Screening crystals of space group I4mm that contain silicon for a given density

Among 15 crystals of space group I4mm that contain silicon, which one comes to a density of 4.95 g/cm³, within 0.20 g/cm³? To find out, PBE calculations are run in VASP, one crystal at a time.

For every candidate the mean atomic mass is known in advance. It is given in the table below.

\begin{tabular}{lr}
\hline
candidate & mean atomic mass (u) \\
\hline
SrGaNi2Si & 61 \\
YCu2SiGe & 63 \\
SrAgSi3 & 56 \\
Zr3Hf3SiN7 & 67 \\
BaGaNi2Si & 71 \\
ScZr2HfCu4Si8 & 55 \\
VCoRuSi6 & 42 \\
CoNiIrSi6 & 53 \\
MoSiC & 45 \\
ZrHf3Si4S4 & 72 \\
NbW4Si9Ge & 77 \\
LaGaNi2Si & 71 \\
CoIrRuSi6 & 58 \\
PdPt3Si4 & 100 \\
CaGaNi2Si & 51 \\
\hline
\end{tabular}

The choice is guided by a trend seen earlier for crystals of space group I4mm that contain silicon. Those with a higher mean atomic mass mostly show a higher density. Candidate 1 is Zr3Hf3SiN7. The calculation gives 9.54 g/cm³. The result is too high. We move to a crystal with a lower mean atomic mass, VCoRuSi6 (42 u), which gives 4.92 g/cm³. That matches the target 4.95 g/cm³ within the tolerance, and the search ends after two runs.